Which thickness of a film with (0001) faces brings the band gap of AlGaO3 (R-3) to 2.873 eV, give or take 0.050 eV? The answer comes from PBEsol calculations in Quantum ESPRESSO. Results are available for 4.4, 8.8, 13.3 and 17.7 Å, and nowhere in between.

First, at 13.3 Å: 3.767 eV.

Too high so far. A single point cannot tell which way the value moves, so another run is made at 17.7 Å, giving 3.801 eV.

That step moved away from the target. Going to the other side, the run at 4.4 Å gives 2.851 eV.

That is within the tolerance. The setting sought is 4.4 Å, with 2.851 eV, found after three runs.